**Tuning the density of states near the Fermi level of NbGa3 (I4/mmm) by thickness of a film with (100) faces**

For NbGa3 (I4/mmm), we need the thickness of a film with (100) faces at which its density of states near the Fermi level comes to 0.894 states/eV per atom within 0.020 states/eV per atom. We find it with PBE runs in SIESTA. Before these calculations, the crystal structures were relaxed with PBEsol. Only the settings 3.8, 5.7, 7.5 and 9.4 Å are available for runs.

The first run, at 7.5 Å, gives 0.537 states/eV per atom. Too low so far. To find the right direction, a second run at 5.7 Å is made, giving 0.721 states/eV per atom. Not far enough yet. The next run, at 3.8 Å, yields 0.888 states/eV per atom. This lies within the tolerance of the target, so the search ends after three runs.

The runs described above are listed below in the order they were made.

| thickness (Å) | DOS within 0.2 eV of the Fermi level (states/eV per atom) |
|---|---|
| 7.5 | 0.537 |
| 5.7 | 0.721 |
| 3.8 | 0.888 |